Calculations with PET-MAD-S 1.6 in UPET are used to locate the biaxial strain in the (001) plane at which the mean nearest-neighbour distance of GaIn3P4 (Amm2) equals 2.4505 Å to within 0.0010 Å. Runs are available only at -1.5, -0.75, 0, +0.75 and +1.5 %.

At +0.75 %, the starting point, the result is 2.4673 Å.
The last result is too high. Given that stretching a crystal usually moves its atoms apart, the search continues with -0.75 %. The result there is 2.4562 Å.
A linear estimate from the last two runs puts the target near -1.52 %. The closest setting available is -1.5 %, and it yields 2.4507 Å.
This meets the target of 2.4505 Å within the allowed deviation. No further runs are needed.

For reference, the runs are listed below in the order performed.

```
strain (%)  mean nearest-neighbour distance (Å)
0.75                                     2.4673
-0.75                                    2.4562
-1.5                                     2.4507
```